We search 9 crystals that contain ruthenium for a density of 8.6 g/cm³, with a tolerance of 0.3 g/cm³, calculating one candidate at a time with MACE-MPA-0 in MACE.

For every candidate, the mean atomic mass is already known and is given in the following table.

```
candidate    structure  mean atomic mass (u)
Ba3Ru2O7        I4/mmm                  60.5
CoRu              Cmcm                  80.0
RhRu3            P-6m2                 101.5
Sr2ScRuO6          R-3                  41.7
RhRu3             Pmm2                 101.5
La2AlRuO6          R-3                  50.2
Co4RuSi10       I4/mmm                  41.2
Co3Pd2RuSi3       Amm2                  63.9
CuRu              R-3m                  82.3
```

For crystals that contain ruthenium, previous calculations suggest that the mean atomic mass and the density tend to rise together. We choose the next candidate on that basis.

1. First, Sr2ScRuO6 is calculated, giving a density of 5.3 g/cm³.
2. Too low. A higher mean atomic mass should help, so Co3Pd2RuSi3 is next, with a mean atomic mass of 63.9 u. It gives 8.6 g/cm³.

This crystal meets the requirement, so no further candidates need to be checked.